## Search for a target density among crystals that contain sodium

This section searches 14 crystals that contain sodium for a crystal with a density of 3.806 g/cm³, allowing a deviation of 0.090 g/cm³. Calculations with r2SCAN+D3(BJ) in GPAW are carried out for one candidate after another. The mean atomic mass of each candidate is already known and is listed in the table below.

\begin{tabular}{lr}
\hline
candidate & mean atomic mass (u) \\
\hline
NaLi2Sb (Heusler) & 39.7 \\
NaCl (rock salt) & 29.2 \\
NaAg3Cl4 (P-43m) & 61.1 \\
Na6B2Se5S (P1) & 41.9 \\
NaGaTeSe (R3m) & 74.8 \\
KNa3H4 (Pm-3m) & 14.0 \\
Na3LiBr4 (P-43m) & 49.4 \\
BaNa2S2 (P-3m1) & 49.5 \\
NaI (rock salt) & 74.9 \\
Na2HF (P4/mmm) & 16.5 \\
K3NaH4 (Pm-3m) & 18.0 \\
Na3SbS4 (I-43m) & 39.9 \\
NaLi2As (Heusler) & 27.9 \\
CsNaF2 (P4/mmm) & 48.5 \\
\hline
\end{tabular}

In earlier results for crystals that contain sodium, those with a higher mean atomic mass mostly had a higher density. The search relies on this trend when choosing candidates.

The calculation for NaLi2As, the first candidate, gives 2.927 g/cm³. The result lies below the target, so the search turns to Na3LiBr4, whose mean atomic mass of 49.4 u is higher. Its calculated value is 2.602 g/cm³. The calculation for Na3LiBr4 does not follow the expected trend and takes the result further from the target. This indicates that more than the mean atomic mass is involved, and the search carries on. Since the result is below the target, a crystal with a higher mean atomic mass is chosen next. This is NaI, whose mean atomic mass is 74.9 u, and its result is 3.803 g/cm³. That result is within the tolerance, so this is the crystal that was sought.